The task is to find the thickness of a film with (111) faces that brings the mean nearest-neighbour distance of Fe (bcc) to 2.318 Å, within 0.004 Å. Each run is a PET-OMat-S calculation in UPET 0.3.1. Runs are available only at 4.1, 5.7, 7.4 and 9 Å.

The first run, at 5.7 Å, gives 2.379 Å. We are above the target. To learn the direction, a second run is needed. At 7.4 Å it gives 2.383 Å. We moved in the wrong direction. The next setting, 4.1 Å, lies on the other side. The result is 2.316 Å. That result is close enough to the target of 2.318 Å. The search stops here.